The task is to find, among 16 crystals that contain cadmium, one with a formation energy of −2.183 eV/atom, to within 0.090 eV/atom. Each candidate is calculated separately with SevenNet-l3i5 in SevenNet.

For each candidate, the mean nearest-neighbour distance is already known from previous calculations:

```
candidate    structure  mean nearest-neighbour distance (Å)
MgCdTe2            R3m                               2.8284
Zn2CdO3             C2                               2.0387
CdTiO3             R3c                               1.9535
CdTiO3            Pnma                               2.0434
ZnCdSn2O6           Cm                               2.0540
Mg3CdS4          P-6m2                               2.5071
Zn2Cd2Se3S          Pm                               2.4849
ZrAlCd2        Heusler                               2.9875
ZnCd2N2         I4/mmm                               2.0905
Cd4PbTe5          C2/m                               3.0432
MgZnCd2O4         Amm2                               2.0653
Cd2AuPtPb2        F222                               2.9470
Zn2Cd2Te3Se        R3m                               2.6892
LiAl2Cd2        P4/nmm                               2.7820
ZnCdNiSn          P3m1                               2.5586
Cd2PCl             R3m                               2.5457
```

Earlier data on crystals that contain cadmium show a tendency that helps here. Those with a larger mean nearest-neighbour distance mostly also have a higher formation energy, and the next candidate is chosen accordingly.

The first calculation, for ZrAlCd2, gives a formation energy of −0.013 eV/atom. Since the result lies above the target, we turn to a crystal with a smaller mean nearest-neighbour distance. This is CdTiO3 (R3c), at 1.9535 Å, and it gives −2.233 eV/atom. That is within the tolerance of the target, and this crystal is the one we wanted.